Finding the biaxial strain in the (100) plane that gives ZnAlInTe2S2 (C2) a chosen density

The question is which biaxial strain in the (100) plane brings the density of ZnAlInTe2S2 (C2) to 4.591 g/cm³, within 0.007 g/cm³. Calculations with r2SCAN in GPAW answer it. Runs are possible only at -1.6, -0.8, 0, +0.8 and +1.6 %.

The first run, at 0 %, gives 4.520 g/cm³. The value so far is too low. It is known that stretching a crystal usually lowers its density. This points to −0.8 %. The run there gave 4.556 g/cm³. Fitting a straight line to the last two points puts the target at about −1.58 %. The run at −1.6 %, the nearest option, gives 4.595 g/cm³. This is close enough to 4.591 g/cm³. The search is complete.